### Screening of crystals of three elements by minimum direct gap

This section searches 10 crystals of three elements for a minimum direct gap of 2.970 eV, with a tolerance of 0.100 eV. Each candidate is calculated in turn with SCAN using VASP. Before these calculations, all structures were relaxed with PBEsol. The mean atomic mass of each candidate is already known and is listed below.

| candidate | mean atomic mass (u) |
|---|---|
| Y4GaN5 (R3m) | 50 |
| Y2Ge2Te5 (P-3m1) | 107 |
| ZrGeO4 (Cmmm) | 38 |
| TaVO5 (Cm) | 45 |
| TiSi3O8 (Cmmm) | 22 |
| YAlO3 (Cm) | 33 |
| KAgTe (P4/nmm) | 92 |
| GaInN2 (Cm) | 53 |
| HfGe3O8 (P2) | 44 |
| Al3InN4 (Pm-3m) | 31 |

Within crystals of three elements, earlier results link a higher mean atomic mass to a smaller value of minimum direct gap in most cases. The candidates are chosen accordingly.

First, YAlO3 is calculated, giving a minimum direct gap of 4.335 eV.

To bring the value down, the next candidate is GaInN2, with a higher mean atomic mass of 53 u. Its result is 0.765 eV.

Too low a value calls for a lower mean atomic mass, so ZrGeO4 (38 u) follows. It gives 1.903 eV.

The search ends without a match. According to the results obtained and the rule guiding the search, the wanted crystal should have a mean atomic mass between 33 u and 38 u, yet no candidate still untried falls in this range. The nearest value, 1.903 eV, belongs to ZrGeO4.